# Which of the crystals that contain scandium has the wanted maximum zone-centre phonon frequency without LO shift

Using UPET 0.3.1 with PET-OMat-S, the maximum zone-centre phonon frequency without LO shift is calculated for one of 12 crystals that contain scandium after another, until one comes within 20.00 cm⁻¹ of 360.59 cm⁻¹. Earlier calculations already give the volume per atom for every candidate, as listed here.

| candidate | volume per atom (Å³) |
|---|---|
| Mg2ScTa (Pmm2) | 20.8 |
| ScAlInN3 (P4mm) | 11.2 |
| ScIn2Cu3O6 (C2/m) | 13.9 |
| YScAlN3 (P3m1) | 11.5 |
| ScAl3Ga4N8 (Pm) | 11.7 |
| ScV2IN2 (P-6m2) | 14.2 |
| Sc5RuN6 (P-3m1) | 11.2 |
| ScHfFe4 (F-43m) | 14.1 |
| Sc3Al3Ga2Pt (P-62m) | 17.9 |
| Y2Sc4GaN7 (R3m) | 12.2 |
| ScBiO3 (R3c) | 14.1 |
| YScSb4 (Amm2) | 26.0 |

In earlier results for crystals that contain scandium, the ones with a larger volume per atom mostly had a lower maximum zone-centre phonon frequency without LO shift. This serves as a guide for the search. First up is ScV2IN2, with a result of 492.71 cm⁻¹. To bring the value down, a crystal with a larger volume per atom is needed. Sc3Al3Ga2Pt, with a volume per atom of 17.9 Å³, gives 355.81 cm⁻¹. That matches 360.59 cm⁻¹ within the tolerance, so this crystal is the one sought, found after two runs.